## Ga3InSbAs3 (Cm): setting the lattice parameter c by changing the share of Ga replaced by Al

For Ga3InSbAs3 (Cm), the share of Ga replaced by Al is changed until the lattice parameter c is 7.294 Å, within 0.002 Å. All runs are done with MACE-MPA-0 in MACE 0.3.16. Only the values 0, 33.3, 66.7 and 100 % can be sampled in the calculations.

At 33.3 %, the first run gives 7.305 Å. The value is too high. With one run, the direction is not yet known. A second run at 100 % gives 7.285 Å. The last two runs, joined by a straight line, point to about 70 %. At 66.7 %, the nearest available setting, the result is 7.293 Å. The result is within the tolerance, so the search stops. In total we made three runs.

For reference, every run is listed below in the order it was made.

| share replaced (%) | c (Å) |
|---|---|
| 33.3 | 7.305 |
| 100 | 7.285 |
| 66.7 | 7.293 |